### Screening crystals with the rock-salt structure for a target band gap

This entry follows a search through 8 crystals with the rock-salt structure for a band gap of 6.9 eV, within 0.1 eV. Each candidate is calculated in turn with B3LYP, using PySCF. These calculations start from structures that were relaxed with PBEsol beforehand. The mean atomic mass is already known for every candidate and is listed below.

```
candidate  mean atomic mass (u)
BaS                          85
BaSe                        108
RbBr                         83
RbI                         106
PbS                         120
KCl                          37
SrS                          60
RbCl                         60
```

In earlier results for crystals with the rock-salt structure, the ones with a higher mean atomic mass have mostly had a smaller band gap. We use this to pick the next candidate. A first calculation for PbS gives a band gap of 1.4 eV. Since that is too low, we pick KCl, whose mean atomic mass is lower at 37 u. Its result is 6.9 eV. That fits, so the search stops with this crystal.